Here the target is a lattice parameter a of 4.4017 Å for In2SbP (R3m), within 0.0080 Å, and the quantity we vary is the pressure. Calculations are done with MACE-MPA-0 in MACE 0.3.16. Keep in mind that calculations are available only at 0, 2, 4, 6 and 8 GPa, so the answer has to be one of these settings.

A first run at 0 GPa gives 4.4496 Å.

So far the result is too high. Recall that pressure usually shortens the lattice parameters. Following that, we try 4 GPa next and obtain 4.3538 Å.

A linear estimate from the last two points puts the target near 2.0 GPa. We take the closest setting, 2 GPa, and obtain 4.3980 Å.

The target is met within the tolerance, and the search is complete.